Which of the films with (11-20) faces that contain nitrogen has the surface energy we want

The goal is to find, among 10 films with (11-20) faces that contain nitrogen, one with a surface energy of 2.455 J/m² to within 0.090 J/m². We compute the surface energy candidate by candidate, using r2SCAN in VASP. So we start from what earlier calculations give for the mean nearest-neighbour distance of each candidate:

<table>
<tr><th>candidate</th><th>crystal structure</th><th>film</th><th>mean nearest-neighbour distance (Å)</th></tr>
<tr><td>ScGaN2(11-20)</td><td>P3m1</td><td>10.1 Å</td><td>1.95</td></tr>
<tr><td>ZrHf2CN(11-20)</td><td>R3m</td><td>8.1 Å</td><td>2.14</td></tr>
<tr><td>HfMoN2(11-20)</td><td>P-6m2</td><td>7.3 Å</td><td>2.11</td></tr>
<tr><td>Al3AsPN(11-20)</td><td>P3m1</td><td>3.7 Å</td><td>2.08</td></tr>
<tr><td>ScAlN2(11-20)</td><td>R3m</td><td>11.5 Å</td><td>1.92</td></tr>
<tr><td>GaInAsN(11-20)</td><td>P3m1</td><td>7.5 Å</td><td>2.07</td></tr>
<tr><td>NaCNO(11-20)</td><td>R3m</td><td>6.9 Å</td><td>1.48</td></tr>
<tr><td>MgGeN2(11-20)</td><td>R3m</td><td>9.6 Å</td><td>1.85</td></tr>
<tr><td>ZrTiN2(11-20)</td><td>P-6m2</td><td>6.1 Å</td><td>2.04</td></tr>
<tr><td>Ta2CN(11-20)</td><td>P3m1</td><td>9.7 Å</td><td>2.03</td></tr>
</table>

Because earlier results for films with (11-20) faces that contain nitrogen show a larger mean nearest-neighbour distance mostly paired with a higher surface energy, the mean nearest-neighbour distance guides which candidate to try.

First up is GaInAsN(11-20), at 0.570 J/m².

The result lies below the target. The next candidate therefore has a larger mean nearest-neighbour distance, namely HfMoN2(11-20) at 2.11 Å, and gives 2.378 J/m².

So the search ends at HfMoN2(11-20), with 2.378 J/m², after two runs.